Suppose we need the mean nearest-neighbour distance of Zn2Ni2SbAs (P4mm) to be 2.535 Å, within 0.001 Å. Calculations with PBEsol in the unnamed plane-wave code tell us which strain along [001] under uniaxial stress achieves this. Calculations are available only at the following settings: -1.5, -1, -0.5 and 0 %.

A first calculation at -0.5 % yields 2.530 Å. With the result too low, we can rely on a simple physical fact: stretching a crystal usually moves its atoms apart. The setting that this suggests next is 0 %, and it gives 2.535 Å. That is close enough to the target of 2.535 Å, and the search stops.